The task was to identify which of 12 crystals of space group Immm has a maximum zone-centre phonon frequency without LO shift of 699 cm⁻¹ within 20 cm⁻¹. The maximum zone-centre phonon frequency without LO shift was computed successively for individual candidates with PBEsol in the unnamed code.

Values of the bulk modulus from earlier calculations are collected for all candidates in the following table.

```
candidate   bulk modulus (GPa)
AlMo3                    229.0
NaLi2F3                   60.4
Mg2SnS3                   69.7
HfTi2C3                  256.7
Mg2SnSe3                  60.4
ZrHf2MoPb2               108.9
Sn3Se2S                   57.1
Mg2SnTe3                  48.7
Sc4InN5                  205.6
Ta2VC3                   330.3
Y3In2N5                  168.1
Y2Sc3N5                  191.9
```

Earlier results establish a tendency within crystals of space group Immm: those with a higher bulk modulus mostly have a higher maximum zone-centre phonon frequency without LO shift. The candidates were chosen with this in mind.

1. For Sc4InN5, the first candidate, the calculation yields 622 cm⁻¹.
2. Since the result is too low, AlMo3, whose bulk modulus is higher at 229.0 GPa, was calculated next, giving 374 cm⁻¹.
3. The value for AlMo3 departs further from the target, against the expected trend, so the bulk modulus evidently does not determine the outcome alone. As the result falls short of the target, we turned to a crystal with a higher bulk modulus, namely Ta2VC3 (330.3 GPa), which yields 708 cm⁻¹.

With the tolerance met, this crystal is identified as the one sought.